# Which of the crystals of space group P4/mmm has the Debye temperature I want?

Using PBEsol in the unnamed plane-wave code, I searched 11 crystals of space group P4/mmm for a Debye temperature of 227.49 K, within 10.00 K, one calculation at a time.

Before choosing, it helps to look at the mean nearest-neighbour distance of the candidates, which earlier calculations have already supplied. The table below gathers them.

| candidate | mean nearest-neighbour distance (Å) |
|---|---|
| Al2NiRh | 2.51 |
| Sn3PbSeS3 | 2.92 |
| HfTiPd6 | 2.74 |
| TaAl2Rh | 2.75 |
| NiRu | 2.56 |
| Ta2AlRu3 | 2.67 |
| ThSc | 3.35 |
| Co2AuSn | 2.66 |
| Al2CoW | 2.51 |
| ZrTaAl2 | 2.87 |
| TiTa2Ru3 | 2.68 |

For crystals of space group P4/mmm, earlier results show a clear tendency: a larger mean nearest-neighbour distance mostly comes with a lower Debye temperature. I let this guide the choice.

I started with Co2AuSn, which gives 337.57 K. That is too high, so next comes a crystal with a larger mean nearest-neighbour distance: Sn3PbSeS3, with 2.92 Å. It gives 256.94 K. The value is too high, so the next candidate has a larger mean nearest-neighbour distance: ThSc, at 3.35 Å, giving 207.81 K. The window I ended up with runs from 2.92 Å to 3.35 Å. That is where the mean nearest-neighbour distance of the crystal I wanted ought to fall, given the rule I followed and the numbers from three runs. But none of the candidates I had yet to try has a mean nearest-neighbour distance inside it. The closest was ThSc, at 207.81 K.